Among 9 crystals of space group Pmm2, one was sought with a minimum direct gap of 2.37 eV, within 0.10 eV. The PBE0 calculations, run in VASP, took one candidate at a time. All crystal structures had been relaxed beforehand using PBE.

Before the search, the mean atomic mass was on hand for all candidates:

| candidate | mean atomic mass (u) |
|---|---|
| Al2InBN4 | 29.5 |
| HfTiPb2O6 | 73.7 |
| Ba2HfTiO6 | 59.7 |
| SrPbPI | 113.2 |
| Mg2Hg2Te3Se | 113.9 |
| CaTi2PbO6 | 43.9 |
| BaTi2PbO6 | 53.6 |
| CdPbTeSe | 131.5 |
| SrTi2PbO6 | 48.7 |

The choice of candidates drew on a pattern seen earlier in crystals of space group Pmm2: where the mean atomic mass was higher, the minimum direct gap was mostly smaller.

The search began with BaTi2PbO6, which gave 4.70 eV. Too high, and the search moved to a higher mean atomic mass, choosing SrPbPI (113.2 u), which gave 2.38 eV. This crystal met the target, and the search ended there.